Goal: a maximum zone-centre phonon frequency without LO shift of 708.1 cm⁻¹, within 20.0 cm⁻¹, among 14 crystals of space group I-4m2. Candidates are calculated singly with LDA in GPAW 26.7.0. The mean nearest-neighbour distance of every candidate is already known from earlier calculations. The table lists these values.

| candidate | mean nearest-neighbour distance (Å) |
|---|---|
| Ga3SbAs2 | 2.4819 |
| AlIn2AsP2 | 2.4618 |
| BeCd2Te2S | 2.4741 |
| Ga3As2P | 2.4014 |
| In3SbP2 | 2.5784 |
| BeCd2Se3 | 2.4244 |
| YTaO4 | 1.9914 |
| Al2BAs2P | 2.2409 |
| Si2Ge3Sn | 2.4356 |
| GaB2SbAs2 | 2.1947 |
| AlGa2AsP2 | 2.3722 |
| HfTiO4 | 1.9632 |
| HfGeO4 | 1.9157 |
| AlGa2SbP2 | 2.4130 |

The choice of candidate rests on a trend from earlier results for crystals of space group I-4m2. Those with a larger mean nearest-neighbour distance mostly show a lower maximum zone-centre phonon frequency without LO shift.

We start with In3SbP2 and obtain 308.3 cm⁻¹.

The result is too low. With a smaller mean nearest-neighbour distance of 1.9914 Å, YTaO4 is next and gives 722.5 cm⁻¹.

That meets the tolerance. The search ends here after two runs.